Search over pressure for a given lattice parameter c of Ga3As2P (P3m1)

This part of the data set records a search for the pressure that brings the lattice parameter c of Ga3As2P (P3m1) to 19.567 Å, to within 0.020 Å, using calculations with PET-OMat-S in UPET. The settings available for runs are 0, 2, 4 and 6 GPa, and each run uses exactly one of them.

At 0 GPa, the starting point, the calculation yields 19.762 Å.

The result up to here was too high. Given that pressure usually shortens the lattice parameters, the appropriate next setting was 2 GPa, and it gave 19.580 Å.

With this the search was complete, since the result is within the tolerance.